### Finding the biaxial strain in its plane at which BN (single layer) reaches a set mean nearest-neighbour distance

Target for BN (single layer): a mean nearest-neighbour distance of 1.4727 Å, within 0.0020 Å. I vary the biaxial strain in its plane and calculate each setting with PBE in CP2K. My calculations are restricted to 0, +0.8, +1.6 and +2.4 %, so the answer has to come from those runs.

The first setting I try is 0 %. Result: 1.4508 Å. Stretching a crystal usually moves its atoms apart. With the current value too low, that points me to +1.6 %, and the run there gives 1.4740 Å. This is close enough to 1.4727 Å, and the search ends.